The aim is to find the strain along [001] under uniaxial stress that brings the volume per atom of Sc3In2N5 (C2/m) to 11.659 Å³, within 0.007 Å³. This is done by a sequence of calculations with PET-OMat-S+D3(BJ) in UPET. The settings open to calculation are restricted to -2.25, -1.5, -0.75 and 0 %.

At 0 %, the first run yields 11.810 Å³. The value obtained so far is too high. Since stretching a crystal usually gives it more volume, the next run is made at -1.5 %, which gives 11.711 Å³. A straight line drawn through the last two points meets the target at about -2.29 %. The next run is carried out at the nearest available setting, -2.25 %, with the result 11.663 Å³. The tolerance is thereby met, and no further runs are needed.

A summary of every run described so far is provided below, with the runs listed in the order in which they were made.

| strain (%) | volume per atom (Å³) |
|---|---|
| 0 | 11.810 |
| -1.5 | 11.711 |
| -2.25 | 11.663 |